The target was a mean nearest-neighbour distance of 1.93 Å, within 0.04 Å, among 12 crystals of three elements. Calculations used HSE12s+SOC in the unnamed code, one candidate at a time.

Known values of the mean atomic mass for the candidates were as follows.

| candidate | structure | mean atomic mass (u) |
|---|---|---|
| NbBiO4 | P2/c | 61.0 |
| Ti2AlRu3 | P4/mmm | 71.0 |
| AlRu3Mo2 | P4/mmm | 87.0 |
| In4AuPd | P4/mmm | 127.1 |
| In4NiPd | P4/mmm | 104.1 |
| AlRu3W2 | P4/mmm | 116.3 |
| MgV2O6 | C2/m | 24.7 |
| MgNb2O6 | C2/m | 34.0 |
| MgTa2O6 | C2/m | 53.6 |
| MgAs2O6 | C2/m | 30.0 |
| Nb4Se3S | P-6m2 | 80.1 |
| Ta2AlRu3 | P4/mmm | 115.3 |

For crystals of three elements, earlier results indicated that the mean nearest-neighbour distance was mostly larger when the mean atomic mass was higher. Candidates were picked on that basis. The search began with AlRu3W2, which gave 2.62 Å. The result lay above the target. The next candidate, NbBiO4, had a lower mean atomic mass (61.0 u) and gave 1.98 Å. A straight line through the two latest results set the target near a mean atomic mass of 56.7 u, so MgTa2O6, at 53.6 u, was calculated next. It gave 1.87 Å. Across three runs, the closest result was 1.98 Å, obtained for NbBiO4. The search rule and these results indicated that the wanted crystal should have a mean atomic mass between 53.6 u and 61.0 u. None of the untried candidates fell between these values, so the search ended without a match.